Question: which of 11 crystals of space group Imm2 that contain oxygen has a mean nearest-neighbour distance of 2.090 Å, within 0.010 Å? The mean nearest-neighbour distance is calculated for one candidate at a time with r2SCAN in VASP.

For guidance, the table gives the already known mean atomic mass of every candidate.

```json
[
  {"candidate": "HfTi2NbO8", "mean atomic mass (u)": 41.26},
  {"candidate": "WMoS3O", "mean atomic mass (u)": 65.33},
  {"candidate": "CrW2MoO12", "mean atomic mass (u)": 44.23},
  {"candidate": "Si2GeSnO8", "mean atomic mass (u)": 31.29},
  {"candidate": "ScAl2GaO6", "mean atomic mass (u)": 26.46},
  {"candidate": "HfTi2TaO8", "mean atomic mass (u)": 48.60},
  {"candidate": "W2SiGeO8", "mean atomic mass (u)": 49.70},
  {"candidate": "SiGeO4", "mean atomic mass (u)": 27.45},
  {"candidate": "HfTaGeO6", "mean atomic mass (u)": 58.67},
  {"candidate": "Zn4Cd3O7", "mean atomic mass (u)": 50.77},
  {"candidate": "HfTi2VO8", "mean atomic mass (u)": 37.76}
]
```

As earlier results for crystals of space group Imm2 that contain oxygen show, a higher mean atomic mass usually means a larger mean nearest-neighbour distance. Candidates are chosen with this in mind. A first calculation for Si2GeSnO8 returns 1.802 Å. The value is below target. A higher mean atomic mass should help, so Zn4Cd3O7 (mean atomic mass 50.77 u) was run next and gives 2.025 Å. A straight line through the last two results puts the target at a mean atomic mass of about 56.45 u. Of the remaining candidates, HfTaGeO6 comes nearest (58.67 u), and it gives 2.097 Å. Result within tolerance: HfTaGeO6, with 2.097 Å. Runs made: three runs.